**Selection among crystals that contain copper of a crystal with a prescribed mean nearest-neighbour distance**

The aim is to identify, among 16 crystals that contain copper, one with a mean nearest-neighbour distance of 2.31 Å within 0.03 Å. The candidates are calculated one after the other with WC in SIESTA 5.4.2. The table below lists the known mean atomic mass of each candidate.

| candidate | structure | mean atomic mass (u) |
|---|---|---|
| Cu3Te2 | P4mm | 89.17 |
| Cu6Pt | R-3m | 82.34 |
| Cu2SnS3 | Cc | 57.00 |
| TiCu2HgS4 | I-42m | 62.97 |
| Cs2ScCuBr6 | P4/mmm | 85.37 |
| LaCuO2 | R-3m | 58.61 |
| SrCuSeF | P4/nmm | 62.28 |
| GaCd2CuTe4 | Cm | 108.56 |
| Cu2HgSiSe4 | I-42m | 83.96 |
| InCuAg2 | P3m1 | 98.53 |
| Mg2Cu3Ag | R-3m | 57.85 |
| AlCuNF | P3m1 | 30.88 |
| Al4CuMo | I4/mmm | 44.57 |
| YCuO2 | R-3m | 46.11 |
| AlCu4 | R-3m | 56.23 |
| NiCu | Cmmm | 61.12 |

The choice is guided by a trend seen in earlier results for crystals that contain copper: among them, a higher mean atomic mass mostly goes with a larger mean nearest-neighbour distance. As the first candidate, AlCuNF is taken. Its mean nearest-neighbour distance comes out as 1.86 Å. This result is too low, so a crystal with a higher mean atomic mass is taken next: TiCu2HgS4, with a mean atomic mass of 62.97 u. It gives 2.32 Å. Since this value lies within the tolerance, the crystal is identified as the one that was sought, two runs having been made in all.